**Finding the pressure that gives CuPd2Sn (P4/mmm) a target minimum optical phonon frequency**

Target: a minimum optical phonon frequency of 113.31 cm⁻¹ ± 0.60 cm⁻¹ for CuPd2Sn (P4/mmm). The setting varied is pressure, and each run is an HSE06 calculation in the unnamed code. The available settings are limited to 0, 2, 4 and 6 GPa.

At 0 GPa, the starting point, the result is 101.26 cm⁻¹. An undershoot at the very first run, which used the outermost setting, leaves a single direction open. Moving one step in that direction, to 4 GPa, gives 109.68 cm⁻¹. From a linear estimate the target should lie at roughly 5.7 GPa. The run is made at 6 GPa, the closest available setting, and returns 113.44 cm⁻¹. That lies close enough to 113.31 cm⁻¹, and the search stops after three runs.